Task: among 9 crystals that contain indium, find one with a volume per atom of 23.948 Å³ (tolerance 0.700 Å³). Method: PBEsol, in VASP 6.6.1, one candidate per run. Each candidate, with its mean atomic mass, which is already known:

| candidate | structure | mean atomic mass (u) |
|---|---|---|
| In2Ni3Ag | I4mm | 86 |
| In2BP3 | P3m1 | 56 |
| In6SbAs3P2 | Cm | 91 |
| AlGaInSb3 | Cc | 96 |
| Al2Ga3InP3N3 | P31m | 43 |
| InPbBiTe4 | I-4m2 | 149 |
| Al3In2As3P2 | R3m | 60 |
| Ga2InN3 | Cm | 49 |
| Sc3Al2InN6 | Pmm2 | 32 |

Among crystals that contain indium, a higher mean atomic mass has mostly gone with a larger volume per atom in earlier results. The choice of candidate follows this trend.

The first candidate is InPbBiTe4. Its volume per atom: 34.243 Å³.

Since the last result is too high, the next candidate has a lower mean atomic mass: AlGaInSb3, at 96 u, giving 30.682 Å³.

Too high, so a crystal with a lower mean atomic mass is next: Al3In2As3P2, with mean atomic mass 60 u. It gives 23.860 Å³.

The target is 23.948 Å³, and this crystal meets it. Total: three runs.